At which biaxial strain in the (100) plane does the volume per atom of InBi (P4/nmm) reach 30.75 Å³, within 0.06 Å³? This is answered by calculations with PBEsol in SIESTA. Calculations are available only at the following settings: 0, +1.5, +3 and +4.5 %.

Run 1 is made at 0 %. It gives 29.94 Å³. So far the result is too low. It is known that stretching a crystal usually gives it more volume. The search therefore continues with +3 %, and the calculation returns 30.77 Å³. The result lies close enough to the target of 30.75 Å³, and the search stops after two runs. An exact value of 30.75 Å³ would, by interpolation, lie at about +2.93 %.